The mean nearest-neighbour distance of crystals of two elements: a targeted search

The question addressed here is which of 11 crystals of two elements reaches a mean nearest-neighbour distance of 2.24 Å, allowing a deviation of 0.03 Å. Candidates were calculated singly with r2SCAN+rVV10 in VASP 6.6.1.

The table below lists the mean atomic mass of each candidate, which is already known.

```
candidate           mean atomic mass (u)
Se2C (CdI2 type)                    56.7
AlRh (CsCl type)                    64.9
InBi (zinc blende)                 161.9
SnS2 (P6_3/mmc)                     60.9
TaW2 (I4/mmm)                      182.9
KF (rock salt)                      29.0
GeTe (wurtzite)                    100.1
NiSe2 (Pa-3)                        72.2
PtSe2 (CdI2 type)                  117.7
InSb (rock salt)                   118.3
BeO (wurtzite)                      12.5
```

For crystals of two elements, earlier results indicate that the mean nearest-neighbour distance is mostly larger where the mean atomic mass is higher. The choice of candidates follows this tendency.

The search begins with InSb, which gives 3.03 Å.

As the result exceeds the target, the search moves to a lower mean atomic mass. The next candidate, BeO (12.5 u), yields 1.64 Å.

Linear estimate from the last two results: a mean atomic mass of about 58.2 u. The closest remaining candidate is Se2C, at 56.7 u. It gives 2.25 Å.

Since the value is within the tolerance, this crystal is identified as the one sought, and no further candidates need to be examined.